Matching a target mean nearest-neighbour distance within a set of crystals of space group R-3m

We want to find, among 10 crystals of space group R-3m, one with a mean nearest-neighbour distance of 2.56 Å (within 0.04 Å). Each candidate is calculated in turn using vdW-DF3-opt2 in Quantum ESPRESSO 7.5. As a guide, the mean atomic mass of all candidates is listed here.

| candidate | mean atomic mass (u) |
|---|---|
| MgGa2Se4 | 69 |
| Ti3Mo2 | 67 |
| As | 75 |
| CoCuO2 | 39 |
| C | 12 |
| CoPtO2 | 72 |
| Bi2Sb2Se3 | 128 |
| Bi2Sb2S3 | 108 |
| MgSc2Se4 | 61 |
| Si7Ge | 34 |

For crystals of space group R-3m, earlier results show that those with a higher mean atomic mass mostly have a larger mean nearest-neighbour distance. That helps decide which candidate to try next.

First up is Ti3Mo2, and its mean nearest-neighbour distance is 2.64 Å. Too high, so the next choice is MgSc2Se4, whose mean atomic mass is lower at 61 u. The result is 2.55 Å. This crystal matches the target within tolerance, which ends the search.